Finding the biaxial strain in the (001) plane that gives YSc2Al2N5 (C2/m) a chosen volume per atom

The aim here is to find the biaxial strain in the (001) plane at which the volume per atom of YSc2Al2N5 (C2/m) reaches 10.84 Å³, to within 0.02 Å³. This was done with calculations using PET-OMat-S in UPET. For this part of the report, the only settings that could be modelled were -1, -0.5, 0, +0.5 and +1 %.

A first run was made at 0 %, and the result is 11.03 Å³.

It is known that stretching a crystal usually gives it more volume. As the result up to this point was too high, this pointed towards −1 %, which gave 10.85 Å³. As this falls within the tolerance, no further runs were needed.